At which strain along [1-100] under uniaxial stress does the maximum zone-centre phonon frequency without LO shift of ScB2 (P6/mmm) come to 806.2 cm⁻¹, within 2.0 cm⁻¹? We find out with PBEsol in GPAW. Only a fixed set of settings is available: -1.5, -1, -0.5 and 0 %.

The first run, at 0 %, gives 772.9 cm⁻¹.

With the first run placed at the extreme end of the range and its result too low, the search could only move in one direction. -0.5 % was therefore tried next, giving 789.8 cm⁻¹.

The last two runs give a linear estimate of about -0.99 %. We choose -1 %, the closest setting, and find 805.0 cm⁻¹.

The result is within the tolerance, so no further run is needed.